## Searching lead-doped crystals for a wanted substitution energy

Which of these 12 lead-doped crystals has a substitution energy of 1.15 eV, within 0.06 eV? We calculate the substitution energy for one candidate at a time, using rVV10 in the unnamed plane-wave code. Here is the change in volume per atom for each candidate, as found in earlier calculations:

```
candidate,crystal structure,defect,change in volume (%)
Hf2SnSe3S3,P3m1,"Pb-doped, cell of 36 atoms",0.9
HgSe,P3_221,"Pb-doped, cell of 24 atoms",0.5
Bi4Se3S3,Pm,"Pb-doped, cell of 40 atoms",0.2
In3Te4,R-3m,"Pb-doped, cell of 28 atoms",1.0
Sb2S3,Pnma,"Pb-doped, cell of 40 atoms",0.1
Sb4Te3Se3,C2/m,"Pb-doped, cell of 30 atoms",0.3
Sb2TeSe2,R3m,"Pb-doped, cell of 35 atoms",0.5
GeSb2Te2Se2,R3m,"Pb-doped, cell of 28 atoms",-0.1
GeSb4Te7,P-3m1,"Pb-doped, cell of 48 atoms",-0.1
TiSe2,CdI2 type,"Pb-doped, cell of 27 atoms",3.9
GaIn3Se3S,P3m1,"Pb-doped, cell of 32 atoms",2.4
HfIn2Se3,P2_1/m,"Pb-doped, cell of 24 atoms",-0.1
```

Earlier results for lead-doped crystals show that those with a larger change in volume per atom mostly have a higher substitution energy. We use this to guide our choice.

We start with Pb-doped Sb2TeSe2. Its substitution energy comes out as -0.22 eV.

Too low. So we look for a larger change in volume per atom and choose Pb-doped GaIn3Se3S, at 2.4 %. Its result is 1.14 eV.

That is the crystal we wanted. The search ends here.